The study seeks the pressure at which LiGa2Pd (Heusler) has a minimum optical phonon frequency of 186 cm⁻¹, within 3 cm⁻¹. We run PET-OMat-S in UPET 0.3.1 to find it. Runs are available at 0, 5, 10 and 15 GPa and at no other setting.

The first run, at 10 GPa, gives 173 cm⁻¹. The first value falls below the target, and a single run leaves the direction open. A run at 15 GPa gives 185 cm⁻¹. This is within the tolerance, so the search ends.